Search over pressure for a target density in Zr3PbO4F6 (Fm-3m)

This search fixes the pressure for which Zr3PbO4F6 (Fm-3m) reaches a density of 6.93 g/cm³, give or take 0.03 g/cm³. Calculations: PBEsol, the unnamed code. We can run the calculations only at 0, 4, 8, 12 and 16 GPa.

We start at 8 GPa and get 7.05 g/cm³.
We know that pressure raises the density. With the value too high, the next setting is 0 GPa, and it returns 6.76 g/cm³.
From the last two runs a straight line gives roughly 4.7 GPa. We take 4 GPa as the nearest setting. Result: 6.91 g/cm³.
That lies close enough to 6.93 g/cm³, and the search ends after three runs.